This search varies the share of C replaced by Ge for SiC (wurtzite). The target is a mean nearest-neighbour distance of 2.3153 Å, give or take 0.0400 Å. The calculations use PBEsol in SIESTA 5.4.2. The settings available for runs are 0, 25, 50, 75 and 100 %, and no others.

We start at 50 %. The result is 2.0439 Å. The value is below the target. The direction is not yet known, so a second run follows at 100 %. It gives 2.4107 Å.

Since the target falls between the results at 50 % and 100 %, 75 % comes next. There the value is 2.2205 Å. No setting meets the target. The results for the neighbours 75 % and 100 % bracket 2.3153 Å, but both miss the tolerance. The nearest is 75 %, at 2.2205 Å. Linear interpolation puts the target near 87 %.

The runs appear below in the order in which they were carried out.

```
share replaced (%),mean nearest-neighbour distance (Å)
50,2.0439
100,2.4107
75,2.2205
```